## Screening crystals of space group R-3 for band gap

This section identifies which of 13 crystals of space group R-3 has a band gap of 1.4 eV, within 0.1 eV. The band gap is calculated for one candidate at a time with r2SCAN+D3(BJ) in the unnamed code. Values of volume per atom for the candidates, obtained in earlier calculations, are collected in the table below.

```
candidate	volume per atom (Å³)
KNbO3	14.98
HfZnO3	11.43
LiNbO3	10.94
CdPSe3	24.75
Al3GaO6	9.17
CdAsSe3	25.74
MgSnO3	11.17
NaNbO3	12.59
MgSiSe3	20.86
Lu2O3	14.27
GaInO3	11.04
MgAsSe3	24.70
ScSiSe3	24.18
```

In earlier work on crystals of space group R-3, crystals with a larger volume per atom were mostly found to have a smaller band gap. The search uses this tendency to select candidates.

The initial calculation, for HfZnO3, yields 4.7 eV.

Since the result is too high, MgAsSe3 is chosen next for its larger volume per atom (24.70 Å³). Its calculation yields 1.8 eV.

As the result exceeds the target, the next candidate has a larger volume per atom. This is CdAsSe3, at 25.74 Å³, which gives 1.4 eV.

This crystal thus meets the target of 1.4 eV within the tolerance and ends the search after three runs.